## Tuning the maximum zone-centre phonon frequency without LO shift of SnSiO4 (Cmmm) by pressure

At which pressure does the maximum zone-centre phonon frequency without LO shift of SnSiO4 (Cmmm) reach 846.51 cm⁻¹, within 2.00 cm⁻¹? I answer this question with calculations using MACE-MPA-0+D3(BJ) in MACE. Calculations are available only at the following settings: 0, 2, 4 and 8 GPa.

At 0 GPa, the starting point, the result is 836.29 cm⁻¹. I began at one end of the range of settings, and the result there was too low. All remaining candidates lie on the opposite side, so the second run uses 2 GPa. It gives 847.15 cm⁻¹.

The result falls within the tolerance, and two runs were enough to reach it. Interpolation between the calculated points places exactly 846.51 cm⁻¹ at approximately 1.88 GPa.